## Searching among crystals of three elements for a target minimum direct gap

For a set of 11 crystals of three elements, the task is to find one with a minimum direct gap of 4.095 eV, within 0.200 eV. Candidates are calculated one by one with GLLB-SC in GPAW. The calculations used crystal structures that had been relaxed beforehand with PBE.

Below, the table lists the mean atomic mass of each candidate, which is already known.

```
candidate	structure	mean atomic mass (u)
ZnSnO3	R32	46.4
NaAlO2	Fd-3m	20.5
Hf3Si3N8	Pm	52.3
CuBiS2	Pnma	84.2
BaZnO2	P3_121	58.7
MgGeO3	R-3	29.0
Pb3TeSe2	Immm	151.2
GaAlN2	Pmn2_1	31.2
Ga6P5N	C222	48.9
ScAl2N3	Cm	23.5
Y4N3F3	P2/m	45.5
```

For crystals of three elements, earlier results show that a higher mean atomic mass mostly goes with a smaller minimum direct gap, and the choice of candidates followed this trend.

1. For the first candidate, NaAlO2, the result is 5.621 eV.
2. Too high, so a crystal with a higher mean atomic mass is tried: Hf3Si3N8, at 52.3 u, which gives 4.013 eV.

This crystal meets the target within the tolerance, which ended the search after two runs.